### Adjustment of biaxial strain in the (111) plane to reach a set volume per atom for AlAs (zinc blende)

The aim was to find the biaxial strain in the (111) plane at which the volume per atom of AlAs (zinc blende) reached 23.477 Å³, within 0.040 Å³. This was determined by calculations with PBEsol in VASP. At no setting other than -0.8, 0, +0.8 and +1.6 % was a run possible.

A first calculation at 0 % yielded 22.921 Å³. It was known that stretching a crystal usually gives it more volume. As the value was too low, +1.6 % was chosen next, and it gave 23.460 Å³. This lay within the tolerance, and no further settings were tried.